The mean nearest-neighbour distance of Si2GeN4 (R3m) is to be brought to 1.840 Å, within 0.002 Å, by adjusting the pressure. Each setting is calculated with TPSS using VASP 6.6.1. Calculations are available only at the following settings: 0, 4, 8 and 16 GPa.

The search begins at 16 GPa, which gives 1.816 Å.

As the result to date is too low, and because pressure usually brings the atoms closer together, the search moves to 4 GPa. This gives 1.840 Å. This value is acceptable, being within the tolerance, and the search concludes with two runs in all.